We looked for a crystal with a substitution energy of 3.59 eV, within 0.20 eV, among 12 antimony-doped crystals. Each candidate was calculated in turn with r2SCAN+rVV10 in the unnamed plane-wave code.

The table below lists the change in volume per atom of the candidates, taken from earlier calculations.

| candidate | crystal structure | defect | change in volume (%) |
|---|---|---|---|
| CrMo3Se4S4 | P3m1 | Sb-doped, cell of 36 atoms | 2.447 |
| In4CuAg3Te8 | P-4 | Sb-doped, cell of 32 atoms | -0.323 |
| Li2MgBi | P4/mmm | Sb-doped, cell of 32 atoms | -0.864 |
| SnPb5Te4S2 | Pm | Sb-doped, cell of 24 atoms | -0.741 |
| ZnGeN2 | P3m1 | Sb-doped, cell of 36 atoms | 2.610 |
| NbMoTe2Se2 | P-6m2 | Sb-doped, cell of 24 atoms | 3.491 |
| Mg2InAgS4 | I-42m | Sb-doped, cell of 40 atoms | 1.984 |
| ZnSiN2 | Pna2_1 | Sb-doped, cell of 32 atoms | 3.997 |
| GeSnBi4Te8 | C2/m | Sb-doped, cell of 28 atoms | -1.532 |
| Si9Sn | R3m | Sb-doped, cell of 40 atoms | -0.353 |
| Ti3Pb2O8 | C2/m | Sb-doped, cell of 26 atoms | 0.520 |
| PbO | Pbcm | Sb-doped, cell of 32 atoms | -1.747 |

The selection was guided by earlier results for antimony-doped crystals, in which the substitution energy was mostly higher where the change in volume per atom was larger.

The first crystal calculated was Sb-doped Ti3Pb2O8. Its substitution energy came out at 1.20 eV.

This was too low, so a crystal with a larger change in volume per atom was taken next: Sb-doped ZnGeN2, whose change in volume per atom was 2.610 %. It gave 2.43 eV.

Since the result was too low, the search moved to Sb-doped NbMoTe2Se2, a crystal with a larger change in volume per atom of 3.491 %. Its value was 3.52 eV.

This crystal was therefore the one sought, and the search ended after three runs.